# Search over biaxial strain in the (001) plane for a chosen density in HfGeO4 (I4_1/a)

Aim: find the biaxial strain in the (001) plane at which HfGeO4 (I4_1/a) has a density of 8.464 g/cm³, within 0.030 g/cm³. Calculations with PBEsol in VASP. Settings that can be run are limited to -3, -1.5, 0, +1.5 and +3 %.

Run 1, at 0 %, gives 8.551 g/cm³. Value too high at this point. Because stretching a crystal usually lowers its density, the correction points toward +3 %. Run at +3 %: 8.248 g/cm³. From a linear estimate through the last two points, the target lies at about +0.9 %. The nearest setting available is +1.5 %, which gives 8.399 g/cm³. Search ended without a match. The results for 0 % and +1.5 %, which are neighbouring settings, lie on either side of 8.464 g/cm³, both outside tolerance. +1.5 % is closest at 8.399 g/cm³. Interpolated setting for the target: about +0.9 %.